Calculations with PBEsol in VASP determine the biaxial strain in the (100) plane that brings the band gap of AlInP2 (P-4m2) to 1.437 eV within 0.010 eV. Calculations can be run at 0, +0.8, +1.6 and +2.4 % and at no other settings.

Run 1 at 0 %: 1.499 eV. The first run used the extreme setting, and its value was too high, so only settings on one side remain. Next is +1.6 %, giving 1.386 eV. A straight line through the last two runs reaches the target at about +0.88 %. The nearest available setting, +0.8 %, gives 1.442 eV. The search is complete after three runs, as this result lies within tolerance.